### Which of the crystals that contain aluminium has the wanted formation energy

Which of 12 crystals that contain aluminium has a formation energy of -0.1710 eV/atom, within 0.0400 eV/atom? The formation energy is calculated for one candidate at a time. The calculations use PET-MAD-S 1.6 in UPET 0.3.1. For each candidate, the mean nearest-neighbour distance has already been calculated. The values are collected below.

| candidate | mean nearest-neighbour distance (Å) |
|---|---|
| Al6GaInN8 (Pm) | 1.904 |
| Al3CuIrMo3 (P3m1) | 2.577 |
| Ba5Al9 (R-3m) | 3.018 |
| Hf3Al2WC2 (P3m1) | 2.375 |
| AlGa2P2N (Imm2) | 2.166 |
| Li6Mg5Al (P3m1) | 2.878 |
| Al2GaInSb4 (R3m) | 2.683 |
| Al6SbAsP4 (Cm) | 2.403 |
| Hf2Al4C5 (R-3m) | 2.079 |
| AlGa2In3Sb6 (P3m1) | 2.726 |
| Sc3AlN (Pm-3m) | 2.385 |
| TaAl3 (I4/mmm) | 2.715 |

Earlier results for crystals that contain aluminium show a trend. Those with a larger mean nearest-neighbour distance mostly have a higher formation energy. This guides the choice.

1. The first candidate is Li6Mg5Al. Its formation energy comes out at -0.0572 eV/atom.
2. This lies above the target. A smaller mean nearest-neighbour distance should help. AlGa2In3Sb6 is taken next, with a mean nearest-neighbour distance of 2.726 Å. The result is -0.2105 eV/atom.

The search ends here. This crystal is the one sought.